### Searching crystals that contain bismuth for a target band gap

Which of 15 crystals that contain bismuth has a band gap of 2.068 eV, within 0.100 eV? The band gap is calculated for one candidate at a time. The calculations use r2SCAN+rVV10 in VASP. These calculations used fixed structures. They had been relaxed earlier with r2SCAN. For each candidate, the mean atomic mass is known in advance. It is shown below.

| candidate | structure | mean atomic mass (u) |
|---|---|---|
| LaAl2BiO6 | P4/nbm | 49.8 |
| Sr2NbBiO6 | P4/mmm | 57.3 |
| TaAl2BiO8 | P2 | 47.7 |
| Sr2Bi | I4/mmm | 128.1 |
| Cs2AgBiCl6 | Fm-3m | 79.5 |
| InAgBi | Imm2 | 143.9 |
| Bi2O3 | P2_1/c | 93.2 |
| CsLaBi2O7 | P4/mmm | 72.9 |
| SiBi12O20 | I23 | 86.5 |
| Ba2TaBiO6 | R-3 | 76.1 |
| La2Al3BiO9 | P-3m1 | 47.4 |
| BiVO4 | I4_1/amd | 54.0 |
| CdBiS2I | C2/m | 102.5 |
| Sr4Bi2O | I4/mmm | 112.1 |
| Ba2ScBiO6 | Fm-3m | 62.5 |

The choice is guided by earlier results. In crystals that contain bismuth, the mean atomic mass and the band gap mostly move in opposite directions. A higher mean atomic mass points to a smaller band gap.

1. First comes LaAl2BiO6. Its result is 3.382 eV.
2. That is too high. So the next crystal should have a higher mean atomic mass. The choice is Cs2AgBiCl6, with a mean atomic mass of 79.5 u. It gives 2.156 eV.

The search ends here. This crystal is the one sought.